For Li2PdH4 (I4/mmm), find the biaxial strain in the (001) plane that gives a density of 3.19 g/cm³, within 0.02 g/cm³. Method PBE, program VASP 6.6.1. Settings other than -3, -1.5, 0, +1.5 and +3 % cannot be run.

Beginning at +3 %: 2.95 g/cm³.

The result so far is too low, and stretching a crystal usually lowers its density. +1.5 % is therefore next and gives 3.03 g/cm³.

A straight line through the last two runs reaches the target near -1.5 %. The nearest available setting is -1.5 %, which gives 3.20 g/cm³.

This is within tolerance, and the search ends after three runs.